For Cd3HgTe3S (R3m), we search for the share of Te replaced by Se at which the Debye temperature equals 242 K within 2 K. All runs use Stillinger-Weber in LAMMPS. Runs are possible at 0, 33.3, 66.7 and 100 %, and at no other setting.

The first run, at 66.7 %, gives 224 K. Since the value is too low and the direction unknown, we add a run at 0 %. It returns 194 K. The value drifts away from the target, so we switch to 100 %. The result is 242 K. This matches the target 242 K within the tolerance, so no further run is needed. The search uses three runs.